MgSiN2 (Pna2_1): the strain along [100] under uniaxial stress for a given transverse strain

At which strain along [100] under uniaxial stress does the transverse strain of MgSiN2 (Pna2_1) reach −0.525 %, within 0.060 %? Calculations with SevenNet-0 in SevenNet 0.13.0 answer this. The available settings are limited to -2, -1, +1 and +2 %.

A first calculation at +1 % yields −0.275 %. So far the value is too high. It is known that a crystal that is stretched in one direction usually shrinks across it. This points to +2 % as the next setting. The result is −0.545 %. The result is close enough to the target. No further runs are needed. The runs, interpolated, place exactly −0.525 % near +1.93 %.